The target is a minimum direct gap of 2.80 eV, with a tolerance of 0.10 eV, among 11 films with (100) faces. Each candidate is calculated separately with PBEsol in the unnamed code.

The table lists the mean nearest-neighbour distance for each candidate, as obtained in earlier calculations.

| candidate | crystal structure | film | mean nearest-neighbour distance (Å) |
|---|---|---|---|
| Ag3PSe4(100) | Pmn2_1 | 7.8 Å | 2.347 |
| Al2CuAgTe4(100) | I-42m | 12.1 Å | 2.557 |
| SiO2(100) | P4_32_12 | 7.5 Å | 1.622 |
| Ag2HgSiTe4(100) | I-42m | 15.7 Å | 2.604 |
| HfTiO4(100) | C2/m | 18.1 Å | 1.895 |
| CuSbS2(100) | Pnma | 6.0 Å | 2.343 |
| LiGeBO4(100) | I-4 | 11.3 Å | 1.574 |
| GaAlN2(100) | P-4m2 | 7.9 Å | 1.871 |
| Li3PS4(100) | I-42m | 11.1 Å | 2.158 |
| Na3VO4(100) | I-42m | 10.0 Å | 1.904 |
| ZrHfO4(100) | I-4m2 | 6.0 Å | 1.982 |

Earlier results for films with (100) faces show that those with a larger mean nearest-neighbour distance mostly have a smaller minimum direct gap. That guides the choice of the next candidate. First up is HfTiO4(100). Its minimum direct gap comes out at 3.43 eV. To bring the value down, the next candidate has a larger mean nearest-neighbour distance: Na3VO4(100) (1.904 Å). The result is 2.80 eV. That matches the target within the tolerance, so the search stops with this crystal.